The question here is at which share of Se replaced by S the mean nearest-neighbour distance of ZnSe (zinc blende) reaches 2.381 Å, within 0.006 Å, and calculations with PBE in VASP are used to answer it. The search is confined to the settings 0, 33.3, 66.7 and 100 %, since these are the only ones at which a run can be made.

A first calculation at 100 % yields 2.358 Å.

The search began at an end of the available settings, where the result proved too low. With every remaining option on the opposite side, the natural next step was 66.7 %, and it produced 2.377 Å. With this value inside the tolerance, the search comes to an end.